Aim: among 12 crystals that contain hydrogen, find one with a band gap of 1.4 eV, within 0.2 eV. Candidates are calculated one by one with r2SCAN in VASP. Known in advance for every candidate is its mean atomic mass, given here.

| candidate | mean atomic mass (u) |
|---|---|
| KB3H8 (Cmcm) | 6.6 |
| NaH (P4/mmm) | 12.0 |
| SrAlH3 (cubic perovskite) | 23.5 |
| HBr (Fmmm) | 40.5 |
| Ti2H3 (P4_2/mcm) | 19.8 |
| LaH3O3 (P6_3) | 27.1 |
| H2CI2 (Fmm2) | 53.6 |
| NaBH4 (P-42_1c) | 6.3 |
| Ta2H (P-4m2) | 121.0 |
| CsH (CsCl type) | 67.0 |
| B5H9 (I4mm) | 4.5 |
| H5ClO2 (P2_1/c) | 9.1 |

Earlier results for crystals that contain hydrogen show that those with a higher mean atomic mass mostly have a smaller band gap. This guides the choice here, though the rule is drawn from crystals that contain hydrogen only.

First candidate: SrAlH3. It gives 0.8 eV. That is too low, so next comes a crystal with a lower mean atomic mass: Ti2H3, at 19.8 u. It gives 0.0 eV. Ti2H3 does not follow the guide: its result is further off. Mean atomic mass alone does not decide the matter, and the search continues. Since the value is too low, B5H9 is chosen for its lower mean atomic mass of 4.5 u. Its result is 6.1 eV. A straight line through the two latest results meets the target at a mean atomic mass of about 16.3 u. NaH (12.0 u) is the nearest still untried, and it gives 1.5 eV. The crystal matches the target of 1.4 eV, so no further crystals need checking.